What we want is the share of S replaced by Se at which MgS (rock salt) has a volume per atom of 19.222 Å³, give or take 0.100 Å³. To find it, we run PBEsol calculations in VASP 6.6.1. Here the choice is fixed in advance: a run is possible at 0, 50, 75 and 100 % and at no other setting.

First we try 50 %, which gives 18.807 Å³. The result is too low. To find out which way to go, we need a second point, taken at 75 %, and it comes out at 19.513 Å³. Between 50 % and 75 % the result crosses 19.222 Å³, but those are neighbouring settings and neither lands within the tolerance. We stop here. The best we have is 75 %, giving 19.513 Å³, and a linear estimate puts the crossing at about 65 %.